# Searching crystals that contain oxygen for a target band gap

Among 14 crystals that contain oxygen, I search for a band gap of 3.69 eV within 0.10 eV, using PBE in Quantum ESPRESSO for one candidate after another. For each candidate, the volume per atom is available from earlier calculations:

| candidate | volume per atom (Å³) |
|---|---|
| HfTi2O6 (C222) | 21.709 |
| BaSrZr2O6 (Pmn2_1) | 14.662 |
| KLaHf2O6 (P4/mmm) | 14.033 |
| Ba3GeO5 (I4/mcm) | 17.919 |
| NbO2 (rutile) | 11.957 |
| La4Hf3TiO14 (R-3m) | 14.110 |
| CdW2SnO8 (P2) | 13.858 |
| La5YO9 (R3) | 16.196 |
| TiSiO4 (I4_1md) | 9.349 |
| NbVW2O8 (Cmm2) | 11.238 |
| LiPd2AsO4 (P4/nmm) | 13.031 |
| BaZrO3 (Imma) | 15.148 |
| NaHO (Cmcm) | 11.405 |
| NbVO4 (I-4m2) | 12.376 |

Among crystals that contain oxygen, those with a larger volume per atom have mostly shown a larger band gap in earlier results. I relied on this when selecting candidates.

The first candidate is LiPd2AsO4, with a band gap of 0.62 eV. That is too low, so I take a crystal with a larger volume per atom next: Ba3GeO5, with 17.919 Å³. It gives 2.84 eV. The last result falls short, so I turn to HfTi2O6, whose volume per atom of 21.709 Å³ is larger. This gives 3.72 eV. HfTi2O6 meets the target with 3.72 eV, after three runs.